**Picking a crystal with a given formation energy from crystals of three elements**

We are looking for a crystal among 15 crystals of three elements with a formation energy of -2.4958 eV/atom, give or take 0.1000 eV/atom. Each candidate is calculated in turn with PBEsol in VASP.

From previous calculations, we already know the mean nearest-neighbour distance of every candidate. They are listed below.

```
candidate          mean nearest-neighbour distance (Å)
Mn3Zn4Ni (Cmmm)                                  2.562
ZrNbSi2 (Pm)                                     2.536
Zn3Cu2O5 (R3m)                                   1.951
In2Ag9Au (P4/mmm)                                2.883
HfTiAg (I4mm)                                    2.846
NbReW (Cmme)                                     2.699
InCu9Sn2 (P-6m2)                                 2.554
AlIn5P6 (Cm)                                     2.482
CrAgTe2 (P-3m1)                                  2.801
TiNb3O8 (C222)                                   1.981
MgMnBi2 (P4/nmm)                                 2.952
Au6Si2B (P-62m)                                  2.472
MgCd3O4 (Pmmm)                                   2.252
Si3GeO8 (P-4m2)                                  1.619
ZrMo5N6 (C2/m)                                   2.150
```

Among crystals of three elements, a larger mean nearest-neighbour distance has mostly gone together with a higher formation energy in earlier results, which helps guide the choice here. First up is Zn3Cu2O5, with a formation energy of -1.0632 eV/atom. Too high, so the next candidate should have a smaller mean nearest-neighbour distance. We take Si3GeO8 (1.619 Å) and get -2.5433 eV/atom. So this crystal matches within the tolerance, and the search stops here.